## Search over biaxial strain in the (0001) plane for a chosen density in GaInSbAs (R3m)

This section records a search for the biaxial strain in the (0001) plane that brings the density of GaInSbAs (R3m) to 5.27 g/cm³, with a tolerance of 0.01 g/cm³. All runs use PBE in VASP 6.6.1. Calculations are available only at the following settings: 0, +0.5, +1 and +1.5 %.

Starting at 0 %, the result is 5.31 g/cm³.
Because stretching a crystal usually lowers its density, a value that is too high points the search towards +0.5 %, where the result is 5.27 g/cm³.
That is close enough to 5.27 g/cm³, and no further runs are made. In total two runs were needed.